The task is to find, among 16 iron-doped crystals, a crystal whose change in volume per atom is 0.775 %. A deviation of 0.100 % is allowed. The calculations use r2SCAN+rVV10 in the unnamed plane-wave code, one crystal after another.

Earlier calculations give the distance to the site's neighbours of each candidate. They are listed below.

```
candidate   crystal structure                      defect  mean distance to neighbours (Å)
LiO                  P6_3/mmc  Fe-doped, cell of 72 atoms                             2.03
ZnAg2I4                Pmn2_1  Fe-doped, cell of 28 atoms                             2.63
Li2TiF6              P4_2/mnm  Fe-doped, cell of 36 atoms                             1.83
ZrPtTeS3                 P3m1  Fe-doped, cell of 24 atoms                             2.56
InSe                      R3m  Fe-doped, cell of 28 atoms                             2.82
Cu2ZnSnS4               I-42m  Fe-doped, cell of 32 atoms                             2.30
AlGa2In3N6               P3m1  Fe-doped, cell of 36 atoms                             2.01
Mn3Al10              P6_3/mmc  Fe-doped, cell of 26 atoms                             2.61
WS2                  P6_3/mmc  Fe-doped, cell of 24 atoms                             2.37
BaNiO2                   Cmcm  Fe-doped, cell of 32 atoms                             1.86
BaRuO3               P6_3/mmc  Fe-doped, cell of 30 atoms                             2.02
GaCuSe2                 I-42d  Fe-doped, cell of 32 atoms                             2.40
In2O3                    R-3c  Fe-doped, cell of 40 atoms                             2.08
Co3IrSi4                   R3  Fe-doped, cell of 32 atoms                             2.52
PtTe2               CdI2 type  Fe-doped, cell of 27 atoms                             2.56
InGaZnO4                  R3m  Fe-doped, cell of 49 atoms                             1.95
```

Earlier results for iron-doped crystals show that those with a larger distance to the site's neighbours mostly have a smaller change in volume per atom. We use this to choose the next candidate. Start with Fe-doped WS2. Its change in volume per atom is -0.254 %. The value is below the target. The next candidate should have a smaller distance to the site's neighbours. We take Fe-doped LiO, whose distance to the site's neighbours is 2.03 Å. The result is 0.695 %. The search ends here, since this crystal is the one we looked for.